Here the strain along [001] under uniaxial stress serves as the setting to be tuned. The goal is a volume per atom of 12.97 Å³ for Sr2CaTi2O7 (I4mm), within 0.01 Å³, as calculated with MACE-MPA-0 in MACE 0.3.16. The calculations are available only at the following settings: -0.75, 0, +0.75 and +1.5 %.

A first calculation is made at 0 %. It yields 12.93 Å³. The last result was too low. The correction follows from the fact that stretching a crystal usually gives it more volume. The next run was made at +0.75 %. This gave 12.97 Å³. With this result, the target of 12.97 Å³ is met within the tolerance. The search is complete.